We want the biaxial strain in the (0001) plane at which the density of Si3N4 (P31c) reaches 3.026 g/cm³, within 0.007 g/cm³. PBE calculations in VASP answer this. Our data set gives results at -1, 0, +1 and +2 % only.

The first run, at 0 %, gives 3.117 g/cm³.

Here stretching a crystal usually lowers its density. Our result is too high, so +1 % is the sensible next step. It yields 3.072 g/cm³.

A straight line through the last two runs reaches the target at about +2.0 %. The nearest available setting is +2 %. It gives 3.027 g/cm³.

This lies within the tolerance of the target, so the search ends.